Biaxial strain in the (0001) plane as a control parameter for the Fermi velocity of TlSe (P6_3/mmc)

The biaxial strain in the (0001) plane at which the Fermi velocity of TlSe (P6_3/mmc) reaches 5.829 ×10⁵ m/s, within 0.006 ×10⁵ m/s, was determined from r2SCAN calculations performed with GPAW. The search is limited to the values -0.5, 0, +0.5 and +1 %, at which calculations can be performed.

A value of 5.788 ×10⁵ m/s resulted from the initial run at 0 %. A second run at +1 % was made to determine the direction, since the first value was too low. It yielded 5.711 ×10⁵ m/s. The target is reached at about -0.53 % according to a straight line through the last two results. At -0.5 %, the closest available setting, 5.826 ×10⁵ m/s was found. The target is thus reached at -0.5 %, with 5.826 ×10⁵ m/s, after three runs in total.